### Screening crystals with the rock-salt structure by minimum direct gap

I looked for a crystal among 8 crystals with the rock-salt structure with a minimum direct gap of 2.694 eV within 0.100 eV, calculating one candidate at a time with LDA in GPAW. Before these calculations, the structures were relaxed with PBE, a different method. The mean atomic mass of each candidate is already known and is listed below.

<table>
<tr><th>candidate</th><th>mean atomic mass (u)</th></tr>
<tr><td>NaF</td><td>21.0</td></tr>
<tr><td>GeTe</td><td>100.1</td></tr>
<tr><td>AgCl</td><td>71.7</td></tr>
<tr><td>NaBr</td><td>51.4</td></tr>
<tr><td>PbS</td><td>119.6</td></tr>
<tr><td>RbI</td><td>106.2</td></tr>
<tr><td>TlI</td><td>165.6</td></tr>
<tr><td>CaS</td><td>36.1</td></tr>
</table>

In earlier results for crystals with the rock-salt structure, the minimum direct gap was mostly smaller where the mean atomic mass was higher. I took this as the guide for the search.

The first candidate is TlI, with a minimum direct gap of 1.994 eV. Below the target. PbS has a lower mean atomic mass, 119.6 u, and gives 0.314 eV. Contrary to expectation from mean atomic mass, the result for PbS lies further from the target. The search continues with another candidate. Since the value is too low, the next choice is NaBr, whose mean atomic mass is lower at 51.4 u. The result is 3.683 eV. A straight line through the last two results puts the target at a mean atomic mass of about 71.4 u. Of those left, AgCl comes nearest (71.7 u), and it gives 2.636 eV. This is the crystal I was looking for, so the search ends here.